For MgZnO2 (R-3m), the strain along [1-100] under uniaxial stress is varied until the volume per atom comes to 9.25 Å³ within 0.01 Å³, with each run calculated by rigid-ion Morse in LAMMPS. The available settings are -1.6, -0.8, 0, +0.8 and +1.6 %, and runs at settings in between are not possible.

A first run at +1.6 % comes out at 9.36 Å³.
Our value at this stage is too high, and stretching a crystal usually gives it more volume. The next setting is therefore +0.8 %, with a result of 9.32 Å³.
Following a linear estimate from the last two results, the target lies near -0.60 %, so the next run is at -0.8 %. It gives 9.25 Å³.
The search is complete after three runs, since the value meets the tolerance.